### Finding the biaxial strain in the (0001) plane that gives ZrTiW3C5 (R3m) the density we want

We want the biaxial strain in the (0001) plane at which the density of ZrTiW3C5 (R3m) reaches 12.00 g/cm³, within 0.03 g/cm³, and we find it with PBEsol calculations in VASP 6.6.1. The settings we can actually compute are -2.4, -1.2, 0, +1.2 and +2.4 %, and that is the full list.

At 0 %, our first calculation gives 11.72 g/cm³.

Right now we are too low. Here the physics helps: stretching a crystal usually lowers its density. That points us to -1.2 %, which gives 11.86 g/cm³.

We take a linear estimate through the last two runs: about -2.4 %. The nearest available setting, -2.4 %, gives 12.00 g/cm³.

This one lands close enough to 12.00 g/cm³, inside the tolerance, and the search ends.